We ask at which biaxial strain in the (0001) plane the in-plane stress of Hf2Se3S (P3m1) reaches -2.9 GPa, within 0.3 GPa, and answer this with PBE+D3(BJ) calculations in VASP 6.6.1. No settings other than -2, -1, +1 and +2 % were considered in the runs.

A first calculation at -1 % gives a value of -1.6 GPa.
The current value is too high, and the physics offers a clear guide here: more stretching needs more tensile stress. Following this, the search turns to -2 %, where the value is -3.0 GPa.
This meets the target of -2.9 GPa within the tolerance, which concludes the search after two runs.